# Share of Br replaced by Cl as a handle on the lattice parameter a of BiBr3 (single layer)

I looked for the share of Br replaced by Cl that brings the lattice parameter a of BiBr3 (single layer) to 7.2574 Å, within 0.0100 Å, using r2SCAN in GPAW. The calculations can only be done at 0, 16.7, 50, 83.3 and 100 %. Any answer has to come from that set.

At 100 %, the first calculation comes out at 7.0102 Å. Since the first run used an extreme setting and its value was too low, the search can only move one way from there. The next run, with 50 %, gave 7.1317 Å. That was a step in the right direction but too small. At 0 %, further on, the result is 7.2625 Å. Good enough, as it's inside the tolerance, and the search ends there. Between the calculated settings, interpolation puts exactly 7.2574 Å at around 1.9 %.